We look for the crystal among 12 crystals that contain silicon whose band gap is 2.698 eV, within 0.100 eV, and calculate the band gap of one candidate at a time with GLLB-SC in GPAW. The crystal structures rest on a relaxation with HSE06, carried out before the present calculations. The table below lists the mean atomic mass of each candidate, which is already known.

\begin{tabular}{lr}
\hline
candidate & mean atomic mass (u) \\
\hline
SiC (zinc blende) & 20.05 \\
SiO2 (P6\_3/mmc) & 20.03 \\
Si2GeSn3N8 (Cm) & 42.64 \\
SiGe (P-6m2) & 50.36 \\
ZnSiAs2 (I-42d) & 60.83 \\
Si3GeC2 (Cmc2\_1) & 30.15 \\
CdSiSb2 (I-42d) & 96.00 \\
Si6GeC5 (P31m) & 25.10 \\
Hf3Si3N8 (C2) & 52.27 \\
Cd4SiGeO8 (P2/m) & 48.45 \\
MgSiAs2 (I-42d) & 50.56 \\
Ca2SiSnP4 (I-4) & 43.86 \\
\hline
\end{tabular}

The choice follows a trend from earlier results for crystals that contain silicon: those with a higher mean atomic mass mostly have a smaller band gap.

The search starts with Cd4SiGeO8, whose band gap comes out at 2.433 eV. The value lies below the target, and Ca2SiSnP4, with a lower mean atomic mass of 43.86 u, comes next. The calculation yields 2.540 eV. A linear estimate calls for a mean atomic mass of about 37.08 u. The nearest candidate still untried is Si2GeSn3N8, at 42.64 u, and its result is 2.546 eV. To raise the result, the next candidate is Si3GeC2, whose mean atomic mass of 30.15 u is lower. It gives 1.984 eV. The result for Si3GeC2 moves away from the target, against the rule of thumb, so the mean atomic mass is not all that matters. The search goes on. Since the value is too low, the search moves to Si6GeC5, whose mean atomic mass is lower at 25.10 u. Its result is 2.646 eV. This crystal fits the target of 2.698 eV, and the search concludes after five runs in total.